We seek the biaxial strain in the (0001) plane for which the calculated minimum direct gap of LaLuSO2 (P3m1) equals 2.819 eV within 0.005 eV. All runs use PBE in Quantum ESPRESSO. Runs can be carried out at -1.5, -0.75, 0, +0.75 and +1.5 %, and at no other setting.

A first calculation at +0.75 % gives 2.852 eV.

The value is above the target. Since a single point gives no direction, a second run follows at +1.5 %. It gives 2.819 eV. Since this value is within the tolerance, no further run is needed. In total, the search took two runs.